# The minimum direct gap of crystals of space group R3m and a search for a target value

Which of 12 crystals of space group R3m has a minimum direct gap of 2.5 eV, within 0.1 eV? I calculate the minimum direct gap with vdW-DF-C09 in SIESTA 5.4.2, one candidate at a time.

Earlier calculations give the mean nearest-neighbour distance of each candidate, listed in the table below.

| candidate | mean nearest-neighbour distance (Å) |
|---|---|
| WS2 | 2.416 |
| ZnCdSe2 | 2.519 |
| Al7As3P4 | 2.411 |
| Ge2As2Te4S | 2.800 |
| InSb3Se6 | 2.828 |
| GaAlSb2 | 2.672 |
| Ge2Sb2Te4S | 2.897 |
| Zn2SeS | 2.344 |
| BaTiO3 | 2.075 |
| NaCNO | 1.520 |
| InSb3S6 | 2.700 |
| Ge2Bi2Te4S | 2.933 |

Earlier results on crystals of space group R3m link a larger mean nearest-neighbour distance to a smaller minimum direct gap in most cases, and I rely on that when picking candidates.

The first candidate is InSb3Se6. Its minimum direct gap comes out as 0.2 eV.

The result lies below the target. Next I take BaTiO3, with a smaller mean nearest-neighbour distance of 2.075 Å, and obtain 2.5 eV.

With this crystal I have found the one with 2.5 eV, after two runs in all.